Searching among crystals that contain titanium for a target maximum zone-centre phonon frequency without LO shift

Calculations with PET-OMat-S in UPET are used, one candidate at a time, to find which of 9 crystals that contain titanium has a maximum zone-centre phonon frequency without LO shift of 340.4 cm⁻¹ to within 20.0 cm⁻¹.

Earlier calculations give the bulk modulus of each candidate, as listed below.

| candidate | bulk modulus (GPa) |
|---|---|
| HfTiMoN3 (P3m1) | 250 |
| TiV2WO8 (C2/m) | 196 |
| TiGe3 (Pm-3n) | 89 |
| ScTiInC (P-6m2) | 97 |
| Ti3WSi2Ge2 (Pm) | 145 |
| BaHfTi2O6 (R3) | 140 |
| Hf2TiVO8 (Pmmm) | 216 |
| Ti2GaMo (P4/mmm) | 135 |
| ZrTiSi (P-62m) | 128 |

Within crystals that contain titanium, earlier results show that the maximum zone-centre phonon frequency without LO shift is mostly higher where the bulk modulus is higher. This tendency guides the selection. Starting with TiV2WO8, the calculation gives 869.0 cm⁻¹. With the value too high, TiGe3 follows, having a lower bulk modulus of 89 GPa. It gives 245.6 cm⁻¹. Linear estimation from the last two results gives a bulk modulus of about 105 GPa. Of the remaining crystals, ScTiInC, at 97 GPa, lies nearest, and it yields 524.3 cm⁻¹. Taken together, the three runs narrow the expected bulk modulus of the wanted crystal to the range between 89 GPa and 97 GPa, with 340.4 cm⁻¹ as the aim. None of the candidates not yet tried lies in that range, so the search stops here. The closest value obtained was 245.6 cm⁻¹, for TiGe3.